At which strain along [010] under uniaxial stress does the volume per atom of TiPd2PtSi4 (Pm) come to 14.824 Å³, within 0.004 Å³? Calculations with PBEsol in VASP are used to answer this. No runs can be made at settings other than -3, -2, -1 and 0 %.

The initial run is at 0 %. It gives 14.907 Å³. The last result is too high. Given that stretching a crystal usually gives it more volume, the search moves to -1 %. This setting yields 14.870 Å³. From a straight line through the two latest points, the target lies at about -2.2 %. At -2 %, the nearest setting, the result is 14.833 Å³. Since the last step fell short of the target, the next setting is -3 %. The result is 14.811 Å³. The results for -3 % and -2 % enclose 14.824 Å³, yet both fall outside the tolerance, and these two settings are neighbours. The best available result is therefore 14.833 Å³, from -2 %. On a straight line between the two, the target is reached at about -2.4 %.